Question: which of these 13 crystals that contain silver reaches a minimum direct gap of 1.026 eV, within 0.100 eV? I answer it by calculating candidates one by one with r2SCAN in GPAW.

Here is the formation energy of each candidate as known from earlier calculations.

```
candidate             formation energy (eV/atom)
GaAgHg2Se3S (Cm)                           -0.42
Ag6SbPTe6 (R3m)                            -0.05
Mg2AlAgSe4 (I-42m)                         -1.11
GaAgTeS (I2_12_12_1)                       -0.46
K2TaAgS4 (Fddd)                            -1.23
Ag3PbP7 (P2_1/m)                           -0.05
NaAgBrCl (R3m)                             -1.28
CuAgS (Cmcm)                               -0.18
ScAgF4 (R-3m)                              -3.17
YAgTe2 (P-42_1m)                           -1.11
NaAl2AgTe4 (I-4)                           -0.62
Cs2AgBiCl6 (Fm-3m)                         -1.59
AlInAg2Te4 (I-4)                           -0.41
```

In earlier results for crystals that contain silver, the minimum direct gap is mostly smaller when the formation energy is higher. This tells me which candidate to try. The first candidate is ScAgF4. Its minimum direct gap is 2.985 eV. The value is too high, so the next candidate is Cs2AgBiCl6, with a higher formation energy of -1.59 eV/atom. It yields 3.149 eV. The result for Cs2AgBiCl6 moved away from the target, against the rule of thumb. So the formation energy is not all that counts, and I continue the search. To bring the value down I need a higher formation energy, so I calculate Ag6SbPTe6 (-0.05 eV/atom) and find 0.844 eV. I draw a straight line through the last two results. It meets the target at a formation energy near -0.17 eV/atom, so I take CuAgS, with -0.18 eV/atom, and get 0.453 eV. This is against the rule of thumb: CuAgS lies further from the target. Other factors besides the formation energy matter, so I keep searching. Since that falls short, I pick NaAl2AgTe4, with the lower formation energy of -0.62 eV/atom. Its result is 2.017 eV. A linear estimate from the last two results gives a formation energy of about -0.34 eV/atom. The closest remaining candidate is AlInAg2Te4 (-0.41 eV/atom), which yields 1.054 eV. This is the crystal I was looking for, found after six runs.